Task: find which of 13 crystals with the zinc-blende structure has a lattice parameter a of 6.6561 Å, within 0.0900 Å. The lattice parameter a is calculated for one candidate at a time, with r2SCAN+rVV10 in VASP. Candidates and their known mean atomic mass:

| candidate | mean atomic mass (u) |
|---|---|
| HgTe | 164.09 |
| InAs | 94.87 |
| BeTe | 68.31 |
| HgSe | 139.78 |
| LiF | 12.97 |
| PtSe | 137.03 |
| NiO | 37.35 |
| SnTe | 123.16 |
| CdTe | 120.00 |
| CuO | 39.77 |
| GaAs | 72.32 |
| CuI | 95.22 |
| BeSe | 43.99 |

Guide for the choice: among crystals with the zinc-blende structure, a higher mean atomic mass has mostly come with a larger lattice parameter a in earlier results. Run 1 is NiO. The lattice parameter a comes out at 4.4238 Å. Below target. Next candidate: HgTe, whose mean atomic mass is higher at 164.09 u. Result: 6.6076 Å. This is the crystal that was looked for. The search ends after two runs.